At which pressure does the volume per atom of GaInAsP (Pmm2) reach 23.785 Å³, within 0.030 Å³? We answer this with PBEsol calculations in VASP 6.6.1. The setting must come from the list 0, 0.5, 1 and 2 GPa, as these are the only values at which a run is possible.

The search opens with a run at 0 GPa. It yields 23.951 Å³. So far the value is too high. Given that pressure lowers the volume per atom, the search turns to 1 GPa, where the calculation yields 23.620 Å³. From a linear estimate through the last two points, the target lies at about 0.50 GPa. At 0.5 GPa, the closest available setting, the calculation gives 23.781 Å³. This lies within the tolerance, and the search ends after three runs.

For reference, the next table gathers all of these runs in the sequence in which they were performed.

<table>
<tr><th>pressure (GPa)</th><th>volume per atom (Å³)</th></tr>
<tr><td>0</td><td>23.951</td></tr>
<tr><td>1</td><td>23.620</td></tr>
<tr><td>0.5</td><td>23.781</td></tr>
</table>